We want to find, among 15 crystals of space group R3m, one with a minimum direct gap of 0.8 eV, give or take 0.1 eV. Candidates are calculated one after another with r2SCAN in the unnamed code. The following table lists the candidates together with their mean atomic mass, known beforehand.

| candidate | mean atomic mass (u) |
|---|---|
| AlIn3Sb3As | 101.46 |
| CaZn3O4 | 37.53 |
| Ga3In2N5 | 50.88 |
| CuCSN | 30.41 |
| Zn5Te2S3 | 67.83 |
| Zn2Cd3Te3S2 | 91.49 |
| AlGa3InAs5 | 72.56 |
| Si3GeSn | 55.12 |
| Cd5Te4Se | 115.14 |
| Ga5As2P3 | 59.14 |
| CdHgS2 | 94.28 |
| Ga2In3As3P2 | 77.06 |
| Si7SnC8 | 25.71 |
| Cd5Te2SeS2 | 96.03 |
| B5SbAs3P | 43.16 |

The choice is guided by earlier results for crystals of space group R3m, in which candidates with a higher mean atomic mass mostly have a smaller minimum direct gap. Starting with AlGa3InAs5, the result is 0.5 eV. The result is too low. Choosing a lower mean atomic mass, we take Zn5Te2S3, whose mean atomic mass is 67.83 u, and get 0.8 eV. This crystal is the one sought, which ends the search after two runs.